Here is how I looked for the share of Se replaced by S that brings the density of ZnSe (wurtzite) to 4.98 g/cm³, within 0.06 g/cm³. All runs used Stillinger-Weber in LAMMPS. The setup allows runs at 0, 25, 50, 75 and 100 %, but not at any other setting.

The first run, at 75 %, gave 4.37 g/cm³.

It came out too low. To find out which way to go, I ran 25 % as well and got 4.99 g/cm³. Since that falls inside the tolerance, no further runs were needed. In total it took two runs.